The target is an elastic constant C12 of 59 GPa, with a tolerance of 4 GPa. There are 9 crystals of space group Pn-3m to choose from. Each elastic constant C12 comes from a MACE-MPA-0 calculation in MACE 0.3.16. For reference, the table gives the formation energy of all candidates. The numbers are from earlier calculations.

```
candidate  formation energy (eV/atom)
In2O                            -0.54
Rb3LiO2                         -0.94
Cu2O                            -0.49
K3LiO2                          -1.07
Na2O                            -1.05
Ru2Si3Ge                        -0.19
Ni2Si3Ge                        -0.27
Pd2Si3Ge                        -0.16
Hg3P2                            0.45
```

The choice of candidate relies on earlier results for crystals of space group Pn-3m. In those results, the elastic constant C12 is mostly higher where the formation energy is higher.

The first crystal tried is Cu2O, with an elastic constant C12 of 107 GPa. The value is too high. The next crystal, Rb3LiO2, has a lower formation energy of -0.94 eV/atom. The result is 5 GPa. From a straight line through the last two results, the formation energy should be about -0.70 eV/atom. In2O, with -0.54 eV/atom, is the nearest one left. It gives 36 GPa. Result: none found. The formation energy sought lies between -0.54 eV/atom and -0.49 eV/atom, judging by the search rule and the data gathered. Every candidate inside that window has already been tried. The best result belongs to In2O, at 36 GPa.